Maximum zone-centre phonon frequency without LO shift among crystals that contain aluminium

Task: among 9 crystals that contain aluminium, find one with a maximum zone-centre phonon frequency without LO shift of 683.62 cm⁻¹, within 4.00 cm⁻¹. Each candidate is calculated in turn with LDA in SIESTA. For every candidate, the mean atomic mass is already available:

| candidate | structure | mean atomic mass (u) |
|---|---|---|
| Al2InSb2As | P3m1 | 81 |
| AlPbTe | R-3m | 121 |
| Al2GaAs3 | Imm2 | 58 |
| Al2NiRu | P4/mmm | 53 |
| Al2GeTe4 | R-3m | 91 |
| AlInPt | half-Heusler | 112 |
| Al2NiCu | P4/mmm | 44 |
| Ti3AlN | Pm-3m | 37 |
| TaAlRu2 | Heusler | 103 |

The rule for crystals that contain aluminium is simple. A higher mean atomic mass mostly comes with a lower maximum zone-centre phonon frequency without LO shift. So mean atomic mass guides the search. The first candidate is Al2InSb2As. Its maximum zone-centre phonon frequency without LO shift comes out as 332.70 cm⁻¹. Below the target. The next candidate, Al2NiCu, has a lower mean atomic mass of 44 u. It gives 380.48 cm⁻¹. This is too low, so we need a lower mean atomic mass. Ti3AlN has 37 u. Its result is 683.36 cm⁻¹. This crystal matches the target. The search ends.